For AlPN2 (single layer), the biaxial strain in its plane giving an electron affinity of 4.51 eV (within 0.01 eV) is determined by a series of PBE runs in GPAW 26.7.0. Calculations are available for -0.8, 0, +0.8 and +1.6 % only.

A first run at -0.8 % gives 4.34 eV. A value that is too low was obtained in the first run, which used the extreme setting. Only one side is therefore left, and +0.8 % is run next, giving 4.45 eV. From the last two runs, a straight line suggests about +1.67 %. The closest setting available is +1.6 %, which yields 4.51 eV. The target of 4.51 eV is met within the tolerance, and the search is stopped.